We search 15 crystals that contain caesium for one with a formation energy of -1.27 eV/atom, within 0.07 eV/atom. Each candidate is calculated separately with PBE+D3(BJ) in SIESTA. The mean atomic mass of each candidate is already known:

```
candidate   structure  mean atomic mass (u)
CsGeBr2Cl          Cm                    80
Cs2CdF4        I4/mmm                    65
CsCl        rock salt                    84
Cs2InAgF6       Fm-3m                    60
Cs3BrCl2        P-6m2                    92
CsSnI2Cl         Pmmm                   108
Cs2InAgI6       Fm-3m                   125
Cs2InAgBr6      Fm-3m                    97
CsRb3As4O8         Pm                    51
Cs2AgAuO2        Fmmm                   100
CsHgSb       P6_3/mmc                   152
CsAsO2           Pbcm                    60
Cs2InAgCl6      Fm-3m                    70
Cs2AgBiI6       Fm-3m                   134
Cs3RbAs4O8         Pm                    57
```

In crystals that contain caesium, a higher formation energy mostly goes with a higher mean atomic mass, according to earlier results. This guides the search.

1. The search begins with CsCl. The result is -2.37 eV/atom.
2. Too low. Next is Cs2AgBiI6, whose mean atomic mass is higher, at 134 u. The result is -1.25 eV/atom.

That is the crystal we were after. The search ends.